## Selecting from crystals that contain zinc by minimum direct gap

Goal: a minimum direct gap of 4.8 eV (tolerance 0.1 eV) among 12 crystals that contain zinc. Method: r2SCAN in the unnamed plane-wave code, one candidate per run.

The volume per atom of each candidate is known from earlier calculations and is listed below.

\begin{tabular}{lrr}
\hline
candidate & structure & volume per atom (Å³) \\
\hline
Zn2GaIn3O8 & R-3m & 12.105 \\
ScZn2Te3Cl & P-6m2 & 24.230 \\
MgZn2CdTe4 & P-4m2 & 31.469 \\
Zn2BeSe2S & P3m1 & 19.941 \\
ScZnCuSe3 & Cm & 23.773 \\
SrZnSn2O6 & P4/mmm & 12.951 \\
Zn4CdSe2S3 & R3m & 21.935 \\
ZnAl2O4 & spinel & 9.415 \\
Zn3CdSeS3 & Cm & 21.745 \\
ZnSnO3 & R-3 & 11.398 \\
Zn2Cd2SeS3 & R3m & 23.212 \\
ZnHgSe2 & P6\_3mc & 25.962 \\
\hline
\end{tabular}

I guide the choice by a trend seen in earlier results for crystals that contain zinc: those with a larger volume per atom mostly have a smaller minimum direct gap. I began with SrZnSn2O6, whose minimum direct gap I calculated as 1.6 eV. To bring the value up, I picked ZnAl2O4, with a smaller volume per atom (9.415 Å³), and got 4.8 eV. This is the crystal the search was meant to find, and no further candidates need checking.